We go through 11 crystals of space group P2_1/m one at a time, computing the minimum direct gap with HSE06@PBE in GPAW 26.7.0, until one lands within 0.1 eV of 0.9 eV. Before these calculations, another method, rev-vdW-DF2, relaxes the crystal structures.

Each candidate comes with a known mean atomic mass, as follows:

```
candidate  mean atomic mass (u)
Sn3SO6                    48.42
PdSeO3                    46.68
Pb3SO6                    74.97
Ge3SO6                    34.59
GeSnTeSe                  99.48
Sn2PbO3                   82.10
Sn2SeS                    87.11
PbSeO3                    66.83
ZnSnO2                    54.02
GeSnS2                    63.86
SrSnO2                    59.58
```

Within crystals of space group P2_1/m, earlier results show that a higher mean atomic mass mostly means a smaller minimum direct gap. The search relies on this rule for these crystals only.

We start with SrSnO2 and get 2.7 eV. Above target, so a higher mean atomic mass is next: Sn2SeS (87.11 u) gives 1.2 eV. From the last two results, a straight line places the target at a mean atomic mass of about 92.62 u. GeSnTeSe, with 99.48 u, lies closest and yields 0.9 eV. That settles it. This crystal is the one sought, found after three runs.